This section describes a search among 11 crystals of space group Pmmn that contain sulfur for a density of 3.38 g/cm³ (tolerance 0.20 g/cm³). Candidates were calculated sequentially with MACE-MPA-0 in MACE. The following table gives the known mean atomic mass for every candidate.

| candidate | mean atomic mass (u) |
|---|---|
| Mg2SeS | 39.91 |
| Hg2SeS | 128.05 |
| Zn2SeS | 60.45 |
| ZrTiS4 | 44.56 |
| CaZnS2 | 42.39 |
| Cd2SeS | 83.96 |
| MgPbS2 | 73.91 |
| Ge2SeS | 64.07 |
| Pb2SeS | 131.36 |
| HgTe4S | 123.84 |
| Sn2SeS | 87.11 |

Earlier results for crystals of space group Pmmn that contain sulfur show that those with a higher mean atomic mass mostly have a higher density, and this trend was used to guide the choice of candidates.

The first calculation, for Pb2SeS, yields a density of 7.58 g/cm³.

As the result exceeds the target, we turned to Zn2SeS, whose mean atomic mass is lower (60.45 u). The calculated value is 5.61 g/cm³.

This is too high, so a crystal with a lower mean atomic mass was chosen next: Mg2SeS, with a mean atomic mass of 39.91 u. It gives 3.44 g/cm³.

The search thus ends with this crystal, whose value agrees with the target of 3.38 g/cm³ within the tolerance.